**Zn6B2C3O3 (Pmm2): setting the density by pressure**

For Zn6B2C3O3 (Pmm2), the question is which pressure gives a density of 5.784 g/cm³, to within 0.040 g/cm³. It is answered with PBE calculations in Quantum ESPRESSO 7.5. The available settings are limited to 0, 3, 6, 9 and 12 GPa.

At 0 GPa, the first result is 4.986 g/cm³. With the result too low and given that pressure raises the density, the search moves to 3 GPa: 5.154 g/cm³. A straight line through the last two runs reaches the target at about 14.2 GPa. The nearest available setting is 12 GPa, which gives 5.792 g/cm³. That meets the target of 5.784 g/cm³ within the tolerance, and the search stops after three runs.

Table of runs, in order of execution:

```
pressure (GPa)  density (g/cm³)
0                         4.986
3                         5.154
12                        5.792
```